**A search for a target volume per atom of Co3IrSi3Ge (R3) by adjusting the pressure**

At which pressure does the volume per atom of Co3IrSi3Ge (R3) come to 11.712 Å³, within 0.020 Å³? This is answered with calculations using SevenNet-l3i5 in SevenNet 0.13.0. The choice is limited to 0, 1.5, 3, 4.5 and 6 GPa, because runs were possible only at these settings.

The first run, at 0 GPa, gives 11.999 Å³. Up to this point the value was too high. It is known that pressure lowers the volume per atom, so the search moved to 3 GPa and obtained 11.796 Å³. The last two runs give a linear estimate of about 4.2 GPa. The nearest setting to this is 4.5 GPa, where the result is 11.712 Å³. The result lies close enough to 11.712 Å³ to count as a match, and the search stopped here.

For reference, the runs above are listed in the table below in the order they were performed.

```
pressure (GPa)  volume per atom (Å³)
0                             11.999
3                             11.796
4.5                           11.712
```